CuAu2Sn3 (R-3c): setting the density by pressure

For CuAu2Sn3 (R-3c), the question is which pressure gives a density of 10.74 g/cm³, to within 0.02 g/cm³. It is answered with r2SCAN calculations in the unnamed code. Runs can be performed only at 0, 1.5, 3 and 4.5 GPa.

At 0 GPa, the first result is 10.41 g/cm³. The value so far is too low. Since pressure raises the density, the next setting is 3 GPa, which gives 10.75 g/cm³. This is within the tolerance, so the search ends.